Among 13 crystals that contain aluminium, I searched for one with a formation energy of −0.33 eV/atom, to within 0.03 eV/atom, calculating candidates one by one with PBE in SIESTA.

For reference, here is the volume per atom of every candidate from earlier calculations.

```
candidate              volume per atom (Å³)
InAlN2 (I-42d)                       13.185
AlIn2As3 (P3m1)                      27.729
TiAl2Ni (I4/mmm)                     14.230
AlB2PN2 (P3m1)                        9.770
Cr3Al2WC2 (P3m1)                     11.786
AlGa2N3 (P3m1)                       11.490
AlGa2In3N6 (Cm)                      13.807
AlInBN3 (P2_1)                       10.244
Zr2AlRu3 (P-3m1)                     16.289
AlCuRu (half-Heusler)                16.349
Al4Ni3Ag (Cmmm)                      13.256
AlCo2CuO4 (C2/m)                     10.297
AlGaSbAs (Pmm2)                      27.222
```

Earlier results for crystals that contain aluminium show that those with a larger volume per atom mostly have a higher formation energy. I use this to guide the choice.

Starting with Al4Ni3Ag, I obtain a formation energy of −0.47 eV/atom.

Too low, so I move to a larger volume per atom and pick AlCuRu (16.349 Å³). The result is 0.34 eV/atom.

The last two results define a straight line that reaches the target at a volume per atom of about 13.791 Å³. Of the candidates not yet calculated, AlGa2In3N6 (13.807 Å³) is closest, and its result is −0.45 eV/atom.

Drawing a straight line through the two most recent results, the target corresponds to a volume per atom of roughly 14.193 Å³. Of the candidates left, TiAl2Ni (14.230 Å³) is nearest, and its result is −0.32 eV/atom.

That matches the target of −0.33 eV/atom, so the search ends here after four runs.